Adjusting the strain along [001] under uniaxial stress to set the effective electron mass of ZrHf2TiO8 (Pm)

The target is an effective electron mass of 2.71 mₑ for ZrHf2TiO8 (Pm), with a tolerance of 0.04 mₑ. We vary the strain along [001] under uniaxial stress and calculate each setting with PBEsol in CP2K 2026.2. Only the settings -3.6, -2.4, -1.2 and 0 % can be computed, and the search is restricted to these values.

The search begins at -2.4 %, with a result of 2.40 mₑ.
Since the result is too low and the direction is not yet known, a second run follows at -1.2 %, giving 2.68 mₑ.
This is within the tolerance, so the search ends here.